Using VASP with r2SCAN, I looked for the pressure at which the lattice parameter a of CuAg2Sn (P3m1) came to 2.98 Å, allowing a deviation of 0.01 Å. I was limited to runs at 0, 2, 4, 6 and 8 GPa, so no intermediate settings were tried.

I started at 0 GPa, which gave 3.09 Å. Since pressure usually shortens the lattice parameters and the current value was too high, the next run went to 4 GPa. That run gave 3.02 Å. A straight line through the last two runs reached the target at about 6.3 GPa. The nearest available setting was 6 GPa, which gave 3.00 Å. A linear estimate from the previous two points gave about 8.0 GPa. I ran the nearest available setting, 8 GPa, which gave 2.98 Å. At 8 GPa the result was 2.98 Å, which met the target of 2.98 Å. That made four runs altogether.